## Selecting a crystal from crystals of space group Pmm2 by its minimum direct gap

The aim of this numerical experiment is to find, among 12 crystals of space group Pmm2, one whose minimum direct gap is 1.716 eV within 0.100 eV. The minimum direct gap is calculated with PBEsol in Quantum ESPRESSO, one candidate at a time. Values of the mean nearest-neighbour distance from earlier calculations are available for all candidates and are listed below.

```
candidate	mean nearest-neighbour distance (Å)
BaHf2PbO6	2.1827
BaHf2SnO6	2.1577
BaSn2PbO6	2.1777
Sc2GaInN4	2.1894
LiZr2BiO6	2.0548
Al3InAsP3	2.4069
BaTiTe2H2	2.3255
Al6Sb5P	2.5647
MgZnTeSe	2.5446
HfTiPb2O6	2.0390
AlIn3As2P2	2.4903
CsRb5Au2Ge8	2.8908
```

In earlier results for crystals of space group Pmm2, those with a larger mean nearest-neighbour distance have mostly shown a smaller minimum direct gap, and the selection of candidates relies on this. The first candidate is AlIn3As2P2, for which the minimum direct gap comes out as 0.525 eV. Since the result lies below the target, we turn to a crystal with a smaller mean nearest-neighbour distance, namely Sc2GaInN4 at 2.1894 Å. It gives 1.716 eV. With this value inside the tolerance, the crystal sought has been found, and the search ends after two runs.